# Finding the biaxial strain in the (0001) plane that gives Ta2C (CdI2 type) a chosen density

For Ta2C (CdI2 type), the density should reach 14.505 g/cm³, give or take 0.040 g/cm³. The setting varied is the biaxial strain in the (0001) plane, and each run uses PBE in CP2K 2026.2. Runs are available only at the following settings: -2, -1, 0, +1 and +2 %.

The first calculation is done at 0 % and comes out at 14.911 g/cm³. Going to +2 % is the natural next step, because the value is too high and stretching a crystal usually lowers its density. The run at +2 % gives 14.483 g/cm³. That falls within the tolerance, which completes the search in two runs. By interpolation between the runs, 14.505 g/cm³ exactly corresponds to about +1.90 %.